We run Quantum ESPRESSO with AM05 at several values of the strain along a shortest lattice vector under uniaxial stress until the electron affinity of WMoS4 (single layer) lies within 0.01 eV of 3.89 eV. Before these calculations, we relax the crystal structures with PBEsol. The setup permits runs at -2, -1, 0, +1 and +2 %. No intermediate or further settings enter the calculation.

We start at 0 % and obtain 3.93 eV. We are above the target and do not yet know the direction, so we probe -1 %. The result is 3.89 eV. The value falls within the tolerance. We stop the search.